Selecting from crystals of two elements by density

Among 12 crystals of two elements, the aim is to find a crystal with a density of 9.646 g/cm³, within 0.200 g/cm³. Each candidate is calculated in turn, using vdW-DF-cx in VASP 6.6.1. Already known for every candidate, the mean atomic mass is given in the following table.

```
candidate          mean atomic mass (u)
In2Rh (I4/mcm)                    110.8
InP (zinc blende)                  72.9
MoSb (CsCl type)                  108.9
RuSn2 (I4/mcm)                    112.8
Cu3Sn (I4/mmm)                     77.3
CaY (CsCl type)                    64.5
VC (rock salt)                     31.5
In2Co (I4/mcm)                     96.2
AlCu (R-3m)                        45.3
NbMo (CsCl type)                   94.4
In2Ir (I4/mcm)                    140.6
SnC (zinc blende)                  65.4
```

The choice is guided by earlier results for crystals of two elements, where the density is mostly higher when the mean atomic mass is higher.

1. The first calculation, for Cu3Sn, yields 9.192 g/cm³.
2. This is too low, so the next candidate should have a higher mean atomic mass. The choice is NbMo, whose mean atomic mass is 94.4 u, and it gives 9.516 g/cm³.

This crystal is therefore the one the search was looking for, and the search ends after two runs.